Calculations with PBE, performed in Quantum ESPRESSO 7.5, are used to locate the strain along [001] under uniaxial stress at which Sc2TeO2 (I4/mmm) has a volume per atom of 16.553 Å³, within 0.020 Å³. Within this study, a crystal can be computed at -2, -1, 0, +1 and +2 % only.

At 0 %, the starting point, the calculation returns 16.439 Å³. It is well established that stretching a crystal usually gives it more volume. As the current result was too low, the setting +1 % was the sensible next choice, and it returned 16.558 Å³. That is close enough to the target of 16.553 Å³, so the search stops after two runs. If the value is interpolated between runs, 16.553 Å³ itself corresponds to roughly +0.96 %.